Finding the pressure that gives LiMo3S6 (P-3m1) a target lattice parameter c

At which pressure does the lattice parameter c of LiMo3S6 (P-3m1) come to 17.5584 Å, within 0.0300 Å? Calculations with PBE+D3(BJ) in GPAW answer this. The data set covers 0, 1.5, 3 and 4.5 GPa and no intermediate settings.

The first run, at 0 GPa, gives 17.8456 Å. The value so far is too high. Since pressure usually shortens the lattice parameters, the next run uses 1.5 GPa, which gives 17.5785 Å. Since this lies within the tolerance of the target, no further runs are needed.